We search for the strain along [0001] under uniaxial stress at which the mean nearest-neighbour distance of CuI (wurtzite) equals 2.5938 Å within 0.0006 Å, using WC in GPAW 26.7.0. Runs can only be done at -0.8, 0, +0.8 and +1.6 %. Nothing in between is available.

The search begins at 0 %, with a result of 2.5849 Å. We know that stretching a crystal usually moves its atoms apart. With the value so far too low, the next setting to try is +1.6 %. It gives 2.5941 Å. This meets the tolerance, which ends the search after two runs. For exactly 2.5938 Å, interpolation between the runs suggests about +1.548 %.